Goal: a volume per atom of 23.1 Å³, with a tolerance of 0.4 Å³. Candidates: 9 crystals that contain europium. Method: PBEsol in VASP 6.6.1, one crystal per run.

Already at hand is the mean atomic mass of every candidate:

| candidate | structure | mean atomic mass (u) |
|---|---|---|
| SrEuAg2As2 | P-3m1 | 100.9 |
| EuLuCl6 | P-6 | 67.5 |
| EuZrCl2O2 | P4mm | 57.7 |
| KEuPt2As2 | P-3m1 | 121.8 |
| EuMg2Bi2 | P-3m1 | 123.7 |
| KEuHfNbO6 | F-43m | 55.8 |
| KEuHfMoO6 | F-43m | 56.1 |
| LaEuO3 | P3m1 | 67.8 |
| SrEuTi2O6 | I-42m | 43.1 |

In earlier results on crystals that contain europium, mean atomic masses and volumes per atom mostly rise together: a higher mean atomic mass, a larger volume per atom. That guides the choice.

1. KEuHfMoO6 comes first, with a volume per atom of 12.8 Å³.
2. To bring the value up, the next candidate has a higher mean atomic mass: SrEuAg2As2 (100.9 u). It returns 23.3 Å³.

This is the crystal that was looked for.